### Searching crystals of the Cu3Au type for a target maximum lasting d-shell moment

Goal: a maximum lasting d-shell moment of 3.75 μB, within 0.10 μB, among 12 crystals of the Cu3Au type. Candidates are calculated singly with PBEsol+DMFT in w2dynamics. Before these calculations, all structures were relaxed with a different method, r2SCAN. The calculations assume a paramagnet at 600 K. Previous calculations supply the maximum instantaneous d-shell moment for all candidates. They are collected in the following table.

```
candidate  max. instantaneous moment of a d shell (μB)
TiNi3                                              1.6
Rh3Sb                                              1.2
GaFe3                                              2.3
Ti3Ga                                              1.7
FePd3                                              3.1
AlPd3                                              0.7
AlNi3                                              1.0
Co3Pt                                              1.7
MnNi3                                              3.6
Mn3Pb                                              3.8
Ni3Si                                              1.0
TaCo3                                              1.4
```

For crystals of the Cu3Au type, earlier results link maximum instantaneous d-shell moment and maximum lasting d-shell moment: where the maximum instantaneous d-shell moment is larger, the maximum lasting d-shell moment is mostly larger. This trend guides the choice.

First comes Co3Pt, whose maximum lasting d-shell moment is 1.09 μB.

This is too low, so the next candidate has a larger maximum instantaneous d-shell moment: MnNi3, at 3.6 μB. It gives 3.45 μB.

A straight line through the last two points reaches the target at a maximum instantaneous d-shell moment near 3.8 μB. Closest among the rest is Mn3Pb, with 3.8 μB, giving 3.70 μB.

Its value matches the target of 3.75 μB within the tolerance, so this is the crystal we were looking for.